Using Quantum ESPRESSO 7.5 with vdW-DF-cx, we go through 10 crystals that contain silicon, one at a time, to find a mean nearest-neighbour distance of 2.5316 Å within 0.0080 Å. The candidates and their mean atomic mass, which is known in advance, are as follows.

| candidate | mean atomic mass (u) |
|---|---|
| CaNi2Si2 (I4/mmm) | 43 |
| YPd2Si2 (I4/mmm) | 72 |
| Hf2SiGe (Pmmm) | 114 |
| ZnSiN2 (R3m) | 30 |
| CaAu2Si2 (I4/mmm) | 98 |
| YSi2 (P6/mmm) | 48 |
| Ta2SiGe (Pmmm) | 116 |
| SiGe (zinc blende) | 50 |
| YNi2Si2 (I4/mmm) | 52 |
| YFe2Si2 (I4/mmm) | 51 |

We let earlier results for crystals that contain silicon guide the choice. In those, the ones with a higher mean atomic mass mostly have a larger mean nearest-neighbour distance. First up is YFe2Si2. Its mean nearest-neighbour distance is 2.4065 Å. The value falls short, so we look for a higher mean atomic mass. YNi2Si2 has 52 u and gives 2.4326 Å. Too low. We move to YPd2Si2, whose mean atomic mass is higher at 72 u, and get 2.5282 Å. That meets the target of 2.5316 Å, and this crystal is the one we were after.